Which share of Ge replaced by C gives Ge (P6_3/mmc) a lattice parameter c of 5.961 Å, within 0.100 Å? Runs with r2SCAN in VASP settle it. No setting other than 0, 25, 62.5, 87.5 and 100 % can be run.

At 62.5 %, the first result is 5.054 Å. That is too low, and one run does not show which way to go, so a second run follows at 0 %: 6.603 Å. From a straight line through the last two points, the target lies at about 26 %. At 25 %, the nearest available setting, the run gives 6.022 Å. The result is close enough to 5.961 Å, and the search ends here.